The aim here is to find the biaxial strain in the (0001) plane at which the density of GaInAs2 (R3m) equals 5.52 g/cm³ to within 0.01 g/cm³. The calculations use PET-OMAD-S as implemented in UPET. Calculations are available only at -1, -0.5, 0, +0.5 and +1 %.

The search starts at 0 %, where the result is 5.44 g/cm³.

It is known that stretching a crystal usually lowers its density. Given a result that is too low, the search continued with -1 %, which gave 5.52 g/cm³.

This lies within the tolerance, and the search ends after two runs.